### Finding the strain along [110] under uniaxial stress that gives Cu2ZnSnSe4 (I-42m) a wanted volume per atom

Here we search for the strain along [110] under uniaxial stress that gives Cu2ZnSnSe4 (I-42m) a volume per atom of 22.905 Å³, within 0.010 Å³, using HISS in the unnamed code. Keep in mind that runs can be done at -2.4, -1.6, -0.8 and 0 % and nowhere in between.

The search begins at -0.8 %, which gives 22.990 Å³. The value is too high. Since stretching a crystal usually gives it more volume, the next setting to try is -2.4 %, which gives 22.825 Å³. From the last two runs, a linear estimate puts the target at about -1.62 %. At -1.6 %, the nearest available setting, the result is 22.907 Å³. The result is within the tolerance, so no more runs are needed. The search took three runs.